This entry looks for the strain along [100] under uniaxial stress at which Si5GeN8 (Pm) has a volume per atom of 11.47 Å³, within 0.01 Å³. The runs use GFN1-xTB in tblite. No setting other than -2, -1, 0, +1 and +2 % is open for a run.

The search starts at 0 %. The result there is 11.56 Å³.

The last result was too high. The choice of the next setting follows from the fact that stretching a crystal usually gives it more volume. That setting is −2 %. It yields 11.47 Å³. The result meets the target within the tolerance. No further runs are needed.